The target is a band gap of 0.8 eV, within 0.2 eV, among 10 crystals that contain nitrogen. Each candidate is calculated separately with PBEsol in GPAW. The table lists the known mean atomic mass of every candidate.

```
candidate    structure  mean atomic mass (u)
CaTiN2           I-42d                    29
ZrHf2TiVN5        Imm2                    62
ZnAlNO          Pmc2_1                    31
Sc3Al3In2N8       C2/m                    35
RbC2N3            Pbcm                    25
Sn2N          I4_1/amd                    84
Zr2HfTiN4         Cmme                    58
Zr3CN2          P6_322                    52
ZnH8Br2N4         C2/m                    19
AlIn2N3           Immm                    50
```

Among crystals that contain nitrogen, a higher mean atomic mass mostly goes with lower values of band gap, according to earlier results. The search uses this.

The first result, for Zr2HfTiN4, is 0.0 eV. The value is too low, so AlIn2N3 is tried next for its lower mean atomic mass of 50 u. It gives 0.9 eV. That meets the target of 0.8 eV, and the search stops after two runs.